# Which biaxial strain in the (110) plane gives GaAlAs2 (P-4m2) the wanted maximum zone-centre phonon frequency without LO shift

Here is how I found the biaxial strain in the (110) plane at which GaAlAs2 (P-4m2) has a maximum zone-centre phonon frequency without LO shift of 367 cm⁻¹, to within 1 cm⁻¹. All runs were done with PBE in VASP. I should add that I can only run the calculations at -3, -1.5, 0 and +1.5 % and at nothing in between.

The first run, at 0 %, gave 358 cm⁻¹.
This was below the target, but with only one run I could not tell which direction to take, so I tried -3 % next and got 367 cm⁻¹.
Since this lies within the tolerance, the search was complete after two runs.